This section looks for an elastic constant C11 of 116 GPa, to within 3 GPa, among 9 crystals that contain gadolinium. The elastic constant C11 of each candidate is computed separately with SevenNet-l3i5 in SevenNet 0.13.0.

The table below lists the mean nearest-neighbour distance of each candidate from earlier calculations.

\begin{tabular}{lr}
\hline
candidate & mean nearest-neighbour distance (Å) \\
\hline
GdBi (rock salt) & 3.20 \\
Gd8SeS3O8 (P-3m1) & 2.43 \\
Gd2MnFeSi2 (P-4m2) & 2.55 \\
GdGa3O6 (R3) & 1.99 \\
GdAs (rock salt) & 2.95 \\
GdFeCoGe2 (I-4m2) & 2.50 \\
GdSb (rock salt) & 3.14 \\
GdP (rock salt) & 2.86 \\
GdCdHgPt (F-43m) & 3.07 \\
\hline
\end{tabular}

Among crystals that contain gadolinium, a larger mean nearest-neighbour distance has mostly gone with a lower elastic constant C11 in earlier results, and the search uses this as a guide. The search begins with GdP. Its elastic constant C11 is 175 GPa. The value is too high, so we turn to GdBi, whose mean nearest-neighbour distance is larger at 3.20 Å. Its result is 114 GPa. With a result inside the tolerance, this is the crystal sought, found after two runs.